## Finding a crystal with a wanted effective electron mass among crystals of space group P3m1

In this example, the question is which of 8 crystals of space group P3m1 has an effective electron mass of 0.326 mₑ, within 0.010 mₑ. We calculate the effective electron mass for one candidate at a time, using r2SCAN+D3(BJ) in VASP. These calculations start from structures that had already been relaxed with PBE+D3(BJ).

Since the band gap of each candidate was calculated earlier, we can list it right away:

```
candidate    band gap (eV)
GaIn3Se3S              0.9
GaInS2                 1.4
Ga4TeSe3               0.9
SiPbP2                 0.4
Li2CuBr2Cl             2.8
Al2Ga5InSe8            1.3
Ga3InSe3S              1.2
Na2CuBr2Cl             2.1
```

For crystals of space group P3m1, earlier results show a common pattern: when the band gap is larger, the effective electron mass is mostly larger as well. Let's use that to pick candidates.

First on the list is Ga4TeSe3, which gives an effective electron mass of 0.122 mₑ.

This is too low, so a crystal with a larger band gap is taken next: GaInS2, with 1.4 eV. It gives 0.188 mₑ.

That falls short, so the next candidate is Na2CuBr2Cl, with a larger band gap of 2.1 eV. Its result is 0.333 mₑ.

That value is close enough to the target of 0.326 mₑ, and this crystal is the one the search was after. It took three runs.